The hunt for a set maximum zone-centre phonon frequency without LO shift among crystals that contain nitrogen

There are 13 crystals that contain nitrogen to choose from, and the target is a maximum zone-centre phonon frequency without LO shift of 1003.5 cm⁻¹, within 20.0 cm⁻¹. Each candidate gets its own BLYP calculation in SIESTA 5.4.2.

Earlier calculations already give the mean nearest-neighbour distance of each candidate, as the table shows.

```
candidate          mean nearest-neighbour distance (Å)
ScCu2IN2 (I-4m2)                                  2.24
AlN (zinc blende)                                 1.92
Al2PN (P3m1)                                      2.07
GaAl3N4 (P-4m2)                                   1.93
AlB2PN2 (P3m1)                                    1.68
ZnNi3N (Pm-3m)                                    2.06
ZnCd3N (Pm-3m)                                    2.52
Ta6CN2 (P312)                                     2.20
MgSiN2 (R3m)                                      1.82
MoN (WC type)                                     2.22
ScN (zinc blende)                                 2.14
Mg3ZnN (Pm-3m)                                    2.34
W2MoN3 (Amm2)                                     2.21
```

A useful pattern holds for crystals that contain nitrogen in earlier results: a larger mean nearest-neighbour distance mostly comes with a lower maximum zone-centre phonon frequency without LO shift. Starting with ZnCd3N, the calculation gives 355.0 cm⁻¹. Since the value is below the target, MgSiN2 follows, its mean nearest-neighbour distance of 1.82 Å being smaller. It returns 996.4 cm⁻¹. This crystal fits, and the search ends here.